**The lattice parameter a of LuNbSiGeO8 (I-4m2) and the pressure needed to hit the target**

My goal was a lattice parameter a of 6.7139 Å for LuNbSiGeO8 (I-4m2), within 0.0050 Å, by adjusting the pressure. I did the calculations in VASP 6.6.1 at the PBE level. I can't choose the setting freely. The runs can be done at 0, 2, 4 and 8 GPa and at no other values.

I began with 0 GPa, which gave 6.7415 Å. The value so far was too high. Since pressure usually shortens the lattice parameters, I knew which side to go to, and the next run at 4 GPa gave 6.6889 Å.

From a linear estimate based on the last two results, the target should lie near 2.1 GPa. I ran the closest available setting, 2 GPa, and got 6.7144 Å. Close enough to the target, so I stopped here.